## The pressure at which VCo2NiSi2 (Pmn2_1) reaches the volume per atom I was after

For VCo2NiSi2 (Pmn2_1), I searched for the pressure that sets its volume per atom to 11.424 Å³, within 0.020 Å³, using PBE in GPAW 26.7.0. The settings available to me were limited to 0, 2, 4 and 6 GPa.

I started at 0 GPa and got 11.757 Å³. So far the value was too high. It is well established that pressure lowers the volume per atom, so the next setting to try was 4 GPa, and it gave 11.534 Å³.

A straight line through the last two runs reaches the target at about 6.0 GPa. The nearest setting available is 6 GPa, and it gives 11.430 Å³. This falls within the tolerance, and I stopped there.

The following table collects each of the runs mentioned so far, from first to last.

| pressure (GPa) | volume per atom (Å³) |
|---|---|
| 0 | 11.757 |
| 4 | 11.534 |
| 6 | 11.430 |